Which of 11 films that contain gold has a surface energy of 1.047 J/m², within 0.040 J/m²? We calculate the surface energy for one candidate at a time, using PBE in Quantum ESPRESSO. The following table gives the mean nearest-neighbour distance of every candidate, taken from earlier calculations.

```
candidate,crystal structure,film,mean nearest-neighbour distance (Å)
CsAu(110),CsCl type,12.4 Å,3.705
Tl2Au(101),I4/mcm,11.4 Å,2.970
CuAgAu2Sn2(100),Immm,6.0 Å,2.729
AuSn4(110),Ccce,8.7 Å,2.846
YAuSn(10-10),P6_3mc,16.3 Å,2.877
MnAlAu2(110),Heusler,9.0 Å,2.750
TiAu3(100),I4/mmm,4.3 Å,2.736
Li2NiAuO4(100),I-4m2,4.3 Å,1.937
K5AuSb2(10-10),R-3m,6.9 Å,3.124
LaAu2Si2(100),I4/mmm,4.4 Å,2.652
Zr4CoAu(100),I422,6.7 Å,2.605
```

Earlier results for films that contain gold show a trend. Those with a larger mean nearest-neighbour distance mostly have a lower surface energy. I used this to choose the next candidate.

The first candidate is MnAlAu2(110). Its surface energy comes out as 0.970 J/m². Since the result is too low, we look for a smaller mean nearest-neighbour distance. LaAu2Si2(100) has 2.652 Å. Its result is 1.035 J/m². This is within the tolerance of the target. So this is the crystal we were looking for.